Among 13 single layers, we want one whose electron affinity comes to 4.1 eV, within 0.2 eV. Calculations run one candidate at a time with PBE+D3 in CP2K. The table below lists the band gap for each candidate, taken from earlier calculations.

```
candidate  band gap (eV)
PbO                  2.5
GeC                  2.0
SnSeS                0.9
InBiSe3              0.7
AlHO2                4.6
BiSbS3               0.7
Bi2Se2S              0.9
ZnSnBr6              1.8
AlB3N4               4.5
As                   0.6
Al2SeS               2.0
Bi2Te3               1.0
CdBr2                3.3
```

For single layers, earlier calculations suggest that the band gap and the electron affinity tend to move in opposite directions: a larger band gap mostly means a smaller electron affinity. That guides which candidate to try.

To start, we calculate ZnSnBr6 and get 5.4 eV.

The result is too high, so the next band gap should be larger. CdBr2 has 3.3 eV. It gives 4.1 eV.

With that, the crystal we were after is found, after two runs.